# The formation energy of crystals that contain zirconium: a search for a target value

Our question: which of 12 crystals that contain zirconium has a formation energy of −1.1167 eV/atom, within 0.1000 eV/atom? We calculate the formation energy for one candidate at a time, with PBEsol in VASP. We already know the volume per atom of every candidate from earlier calculations. Here they are.

```
candidate   structure  volume per atom (Å³)
ZrHf2VO8         C2/m                 10.18
Zr3Hf2N5       I4/mmm                 11.61
ZrAlNi          P-62m                 15.58
Zr5Hf3C2N6         Pm                 11.87
ZrCoP2         P4/nmm                 13.94
ZrTaW2Si4          Pm                 15.05
Zr2AlRh4As       R-3m                 15.56
BaZrGa6        P4/mmm                 20.21
ZrHf3N4         Pm-3m                 11.44
SrZr2SnO6        Amm2                 14.31
SrZr2PbO6        Amm2                 14.33
ZrP2             Pnma                 16.25
```

Among crystals that contain zirconium, a larger volume per atom mostly goes with a higher formation energy. This guides our choice.

We begin with SrZr2SnO6. Its calculated formation energy is −2.9488 eV/atom.

With the result below the target, the search moved to BaZrGa6, whose volume per atom is larger at 20.21 Å³, and obtained −0.2669 eV/atom.

Above the target, so the next candidate should have a smaller volume per atom. ZrP2, at 16.25 Å³, gives −1.0942 eV/atom.

So this is the crystal that matches the target of −1.1167 eV/atom. The search ends.